The task: find the biaxial strain in the (10-10) plane at which BaMg2P2 (P-3m1) has a minimum optical phonon frequency of 93.03 cm⁻¹, give or take 0.90 cm⁻¹. Each trial is a PBE calculation run in VASP 6.6.1. For this exercise, a calculation can be done at -1.2, 0, +1.2 and +2.4 %, but not in between or beyond these values.

The first run, at -1.2 %, gives 103.66 cm⁻¹. We began at one end of the range and got a value above the target. The search can only continue in one direction now. Trying +1.2 % gives 93.35 cm⁻¹. This meets the target of 93.03 cm⁻¹ within the tolerance, which took two runs in all.